Using PBE in Quantum ESPRESSO, the effective electron mass is calculated for candidates from 10 crystals that contain aluminium in turn until one lies within 0.050 mₑ of 0.226 mₑ.

For each candidate, the band gap from earlier calculations is given below.

| candidate | structure | band gap (eV) |
|---|---|---|
| Al4GaN5 | C2/m | 3.2 |
| ZnAl2O4 | spinel | 3.9 |
| La2YAl3O9 | Cmmm | 3.2 |
| LuScAl2O6 | R3 | 4.7 |
| YAl2BN4 | P3m1 | 2.0 |
| YAl3B2N6 | P3m1 | 2.3 |
| YAl2InO6 | R32 | 2.2 |
| AlP | R-3m | 0.7 |
| AlB3N4 | R3m | 2.9 |
| Al5Ga2As5P2 | R3m | 1.1 |

Earlier results for crystals that contain aluminium show that those with a larger band gap mostly have a larger effective electron mass. This guides the choice of the next candidate.

The first calculation, for Al4GaN5, yields an effective electron mass of 0.399 mₑ. To bring the value down, YAl3B2N6 is calculated next, with a smaller band gap of 2.3 eV. It yields 1.574 mₑ. Contrary to the expected trend, YAl3B2N6 moved the value away from the target. The band gap is therefore not the only factor, and the search goes on. To bring the value down, AlP is calculated next, with a smaller band gap of 0.7 eV. It yields 0.229 mₑ. This crystal meets the target, which ends the search.